The density of Hg4Sb (R-3m) depends on the pressure, and PBEsol runs in VASP are used to find where it reaches 13.71 g/cm³, within 0.05 g/cm³. Calculations can be performed at 0, 1.5, 3 and 4.5 GPa only.

At 0 GPa, the first run yields 12.71 g/cm³.
The current value is too low. Since pressure raises the density, the next run uses 1.5 GPa, which gives 13.09 g/cm³.
Drawing a straight line through the last two results puts the target near 3.9 GPa. The next run uses 4.5 GPa and gives 13.71 g/cm³.
The target of 13.71 g/cm³ is met within the tolerance after three runs.